## Target mean nearest-neighbour distance of AlAgO2 (P6_3/mmc) and the biaxial strain in the (0001) plane that yields it

Calculations with PBEsol in VASP determine at which biaxial strain in the (0001) plane the mean nearest-neighbour distance of AlAgO2 (P6_3/mmc) comes to 1.9722 Å within 0.0020 Å. The available settings are limited to 0, +1.5, +3 and +4.5 %.

We start at 0 % and obtain 1.9617 Å.

We know that stretching a crystal usually moves its atoms apart. As the present value is too low, the search continues with +1.5 % and obtains 1.9732 Å.

The search therefore ends after two runs, since the result falls within the tolerance.